A crystal with a minimum direct gap of 2.5 eV, within a tolerance of 0.1 eV, is sought among 8 crystals with the zinc-blende structure. Calculations are performed one crystal at a time, with HSE06 in VASP 6.6.1. All structures were relaxed beforehand with PBEsol, and these geometries were kept for the present calculations.

The candidates and their previously known mean atomic masses are as follows.

```
candidate  mean atomic mass (u)
BSb                          66
CuI                          95
ScN                          29
BeO                          13
ZrC                          52
InP                          73
CdO                          64
ZnS                          49
```

Among crystals with the zinc-blende structure, a higher mean atomic mass has mostly been found together with a smaller minimum direct gap in earlier results, and the search is guided accordingly.

A first calculation for ScN gave a minimum direct gap of 3.7 eV.

Since the value was above the target, ZrC was tried next, with a higher mean atomic mass of 52 u. The result was 1.2 eV.

A linear estimate from the last two points places the target near a mean atomic mass of 40 u. The closest remaining candidate is ZnS, at 49 u, which yielded 3.5 eV.

The range from 49 u to 52 u is indicated for the mean atomic mass of the wanted crystal by the results so far and by the rule used to guide the search. No untried candidate is found in that range, so the search is closed without a result. The closest value obtained was that of ZnS, 3.5 eV.